# Volume per atom of Ca3PCl3 (Pm-3m) as a function of biaxial strain in the (001) plane

Calculations with LDA in CP2K are used to locate the biaxial strain in the (001) plane at which the volume per atom of Ca3PCl3 (Pm-3m) equals 24.637 Å³ to within 0.100 Å³. Runs are available only at -3, -1.5, 0, +1.5 and +3 %.

The first run, at -3 %, gives 23.397 Å³. Because stretching a crystal usually gives it more volume, a value that is too low calls for a move toward -1.5 %. That run gives 24.039 Å³. A straight line through the last two runs reaches the target at about -0.1 %. The nearest available setting, 0 %, gives 24.686 Å³. This meets the target of 24.637 Å³ within the allowed deviation. No further runs are needed.